Finding the thickness of a film with (111) faces that gives NiW3 (Cu3Au type) a chosen work function

The question here is at which thickness of a film with (111) faces the work function of NiW3 (Cu3Au type) reaches 4.694 eV, within 0.020 eV. We answer it with PBE calculations in CP2K 2026.2. The crystal structures were relaxed beforehand with PBEsol, and these calculations start from those structures. Keep in mind that runs are possible only at 4.5, 6.7, 8.9 and 11.2 Å, and at no other setting.

The first run is at 6.7 Å, and it gives 4.988 eV.

The result is too high, and we need a second point to know which way to move. At 4.5 Å we get 4.704 eV.

This is close enough to 4.694 eV, and we can stop after two runs.